For AlHO2 (Cmc2_1) we are looking for the number of layers that gives a band gap of 5.284 eV, with a tolerance of 0.008 eV. The calculations use r2SCAN+D3(BJ) in GPAW. The settings we can run are 1, 2, 3 and 5 layers, and those are the only ones available to us.

First we try 3 layers. The result is 5.260 eV. The value is below the target, and one point doesn't show us the direction. A second run at 1 layer gives 5.059 eV.

That step went the wrong way, so we go to the other side, to 5 layers. It gives 5.279 eV. This is close enough to 5.284 eV, and we can stop after three runs.